Target: band gap of Ge2SeS (single layer) equal to 1.44 eV (tolerance 0.02 eV). Varied: biaxial strain in its plane. Method: PBE, GPAW 26.7.0. The data set contains runs at -2.4, -1.2, 0, +1.2 and +2.4 % and at no other settings.

Starting value: 1.31 eV at 0 %. Below target, direction unknown. Next run at +2.4 %: 1.51 eV. From the last two points, a straight line predicts the target at about +1.6 %. Running at +1.2 %, the nearest available value, gives 1.45 eV. This is within the tolerance, and the search ends.